Target: a mean nearest-neighbour distance of 1.988 Å for CaNiO2 (P4/mmm), within 0.002 Å. The setting varied is pressure, and each run uses r2SCAN in VASP. Only the following settings can be calculated: 0, 4, 8 and 12 GPa.

At 0 GPa, the first result is 2.030 Å. Current value: too high. As pressure usually brings the atoms closer together, the search turns to 8 GPa, which returns 1.998 Å. The straight line through the two most recent runs meets the target at about 10.5 GPa. At 12 GPa, the nearest setting, the result is 1.987 Å. This is within the tolerance, so the search ends.